At which share of Co replaced by Cu does the lattice parameter a of Co (fcc) reach 3.54 Å, within 0.01 Å? We answer this with RPBE calculations in VASP 6.6.1. The choice is limited to 0, 25, 75 and 100 %. A run at a setting in between is not possible.

We begin with 75 % and obtain 3.65 Å.
The result is too high, and one run cannot tell us which way to move. At 100 % we get 3.68 Å.
The result moved further from the target. A run on the other side, at 25 %, gives 3.59 Å.
The step helped, but too little. A run further on, at 0 %, gives 3.55 Å.
The result at 0 %, 3.55 Å, lies within the tolerance. We stop after four runs.